We searched 10 crystals of space group P-4m2 for one with a maximum zone-centre phonon frequency without LO shift of 445.27 cm⁻¹ (within 20.00 cm⁻¹). Candidates were calculated one after another with vdW-DF-cx in SIESTA.

From earlier calculations we had the following values of bulk modulus for the candidates.

| candidate | bulk modulus (GPa) |
|---|---|
| In2SbAs | 47 |
| In2SbP | 50 |
| GeSnPb2 | 37 |
| HfSiC2 | 175 |
| GaTlSb2 | 39 |
| HfSnC2 | 136 |
| Al2SbAs | 59 |
| TlNiSb2 | 45 |
| Al3CuP2Te2 | 68 |
| Al3CuP2Se2 | 76 |

Earlier results for crystals of space group P-4m2 showed that those with a higher bulk modulus mostly have a higher maximum zone-centre phonon frequency without LO shift. This guided the choice of candidates.

1. We started with HfSiC2, which gave 755.65 cm⁻¹.
2. Too high. The next candidate, HfSnC2, had a lower bulk modulus of 136 GPa and came out at 654.28 cm⁻¹.
3. From a linear estimate through the last two results, the target lay near a bulk modulus of 56 GPa. Of the candidates left, Al2SbAs came closest with 59 GPa. It gave 357.77 cm⁻¹.
4. Joining the last two results by a straight line gave a bulk modulus of about 82 GPa. We took Al3CuP2Se2, the nearest remaining candidate at 76 GPa, and got 448.90 cm⁻¹.

The result was within the tolerance, and the search ended with this crystal.